The aim is to find the thickness of a film with (110) faces at which NaNO2 (Imm2) has a mean nearest-neighbour distance of 1.5438 Å, to within 0.0005 Å. Calculations were performed with PBEsol using GPAW. Calculations are available only at the following settings: 5.9, 8.9, 11.9 and 14.8 Å.

The search begins at 14.8 Å, where the result is 1.5545 Å.
The search began at the end of the range of settings. That result exceeded the target, which leaves settings in only one direction. Accordingly, 11.9 Å followed, with a result of 1.5525 Å.
The direction was correct, but the target was not yet reached. At 5.9 Å, the result is 1.5439 Å.
This is within the tolerance, and the search ends here.

The table below summarises the runs described above, listed in the sequence in which they were made.

```json
[
  {"thickness (Å)": 14.8, "mean nearest-neighbour distance (Å)": 1.5545},
  {"thickness (Å)": 11.9, "mean nearest-neighbour distance (Å)": 1.5525},
  {"thickness (Å)": 5.9, "mean nearest-neighbour distance (Å)": 1.5439}
]
```